The task was to find a crystal with a work function of 4.441 eV, within 0.030 eV, among 9 films that contain niobium. Calculations used PBE in GPAW 26.7.0, one crystal after another. Earlier work had computed the mean nearest-neighbour distance for all candidates. The values follow.

| candidate | crystal structure | film | mean nearest-neighbour distance (Å) |
|---|---|---|---|
| TaNb2C3(001) | Immm | 19.0 Å | 2.1996 |
| Nb2BP(11-20) | P6_3/mmc | 6.7 Å | 2.2804 |
| TiNbSi2Ge2(100) | C2 | 6.4 Å | 2.5877 |
| NbV(010) | – | 14 Å, V at the surface | 2.6539 |
| TiNbC(11-20) | P3m1 | 7.7 Å | 2.0790 |
| Ta3Nb2W5(010) | – | 12 Å, Nb at the surface | 2.7578 |
| NbN(11-20) | WC type | 8.9 Å | 2.1553 |
| TaNbP2(100) | Imm2 | 6.7 Å | 2.4652 |
| TaNbN2(100) | Amm2 | 7.4 Å | 2.1445 |

The choice followed earlier results for films that contain niobium. In these, the work function was mostly larger where the mean nearest-neighbour distance was larger.

We started with TiNbC(11-20). It gave 3.279 eV. That was too low. So a crystal with a larger mean nearest-neighbour distance came next: Ta3Nb2W5(010), with 2.7578 Å. It gave 4.613 eV. From the last two results, a straight line pointed to a mean nearest-neighbour distance near 2.6703 Å. We took NbV(010), whose mean nearest-neighbour distance was 2.6539 Å. It gave 4.453 eV. The crystal matched the target. We stopped here.